The biaxial strain in the (010) plane required for the mean nearest-neighbour distance of Zn3Te2S (Cm) to reach 2.496 Å, within a tolerance of 0.003 Å, is located by a series of Stillinger-Weber runs in LAMMPS. Calculations were restricted to -3, -1.5, 0, +1.5 and +3 %.

The first run, at 0 %, gives 2.475 Å. Because stretching a crystal usually moves its atoms apart and the current value was too low, +1.5 % was chosen for the next run, giving 2.490 Å. The previous step brought the value closer to the target without reaching it. Continuing to +3 % gives 2.506 Å. No setting meets the tolerance. The neighbouring settings +1.5 % and +3 % give results either side of the target of 2.496 Å, but neither lies close enough. The nearer is +1.5 %, with 2.490 Å, and a straight line between the two results reaches 2.496 Å at about +2.1 %.